We had 13 sheets that contain selenium and wanted one with an electron affinity of 4.2 eV, give or take 0.1 eV. Each candidate took its own PBEsol calculation in GPAW 26.7.0, one after the other. We did not relax the structures in these runs. That had been done beforehand with r2SCAN. The table below gave the band gap for every candidate, taken from earlier calculations.

```
candidate      band gap (eV)
Ga3TeSeS                 1.7
Al3TeSeS                 1.7
WMo2Se6                  1.4
Zr4SeS7                  0.9
BiSbTe2Se                0.7
In3TeSeS                 1.4
Nb2WSe6                  0.2
W2MoSe2S4                1.6
Zr3PtSeS7                0.6
W2MoTe4Se2               1.1
Pt2SnTe2Se2S2            1.3
W2MoTe2Se2S2             1.4
Zr2SeS3                  0.8
```

The choice was guided by earlier results for sheets that contain selenium, where those with a larger band gap mostly had a smaller electron affinity. The search began with WMo2Se6, at 3.9 eV. That was too low, so the next crystal had a smaller band gap. It was Pt2SnTe2Se2S2, with 1.3 eV, and it gave 4.2 eV. Pt2SnTe2Se2S2 came out at 4.2 eV, which met the target of 4.2 eV. It had taken two runs.